**The strain along the line at right angles to a shortest lattice vector under uniaxial stress needed for a target electron affinity in MoTe4Br (single layer)**

We want the strain along the line at right angles to a shortest lattice vector under uniaxial stress at which MoTe4Br (single layer) has an electron affinity of 4.123 eV, to within 0.006 eV. To find it we run PBEsol in the unnamed plane-wave code at several settings. Calculations can be done at -1, 0, +1 and +2 %, and at no other setting.

At +2 % the result is 4.012 eV. The first run sat at one end of the available range and came out too low, so only settings on one side remain. The next run uses 0 % and gives 4.106 eV. The last step went the right way but not far enough, so we go further, to −1 %. It gives 4.127 eV. The result lies within the tolerance, and we stop the search at this point. By interpolation between the runs, 4.123 eV exactly corresponds to about −0.81 %.